Using UPET 0.3.1 with PET-OMAD-S, several runs were made to find the pressure at which CdNiO4 (Imma) has a volume per atom of 14.0 Å³, allowing a difference of 0.2 Å³. It should be kept in mind that runs are possible only at 0, 3, 6 and 9 GPa.

Starting at 0 GPa, the calculated value is 14.5 Å³.

The current result is too high. From physics it is known that pressure lowers the volume per atom. Following this, the next run used 6 GPa and gave 12.6 Å³.

The target lies between the results at 0 GPa and 6 GPa, so the next run is at 3 GPa, between the two. It gives 13.3 Å³.

The search ends without a match. The results for 0 GPa and 3 GPa bracket the target of 14.0 Å³, but both are outside the tolerance, and there is no setting between them. The nearest result is 14.5 Å³, from 0 GPa. Drawing a straight line between the two results gives an estimate of about 1.3 GPa for the target.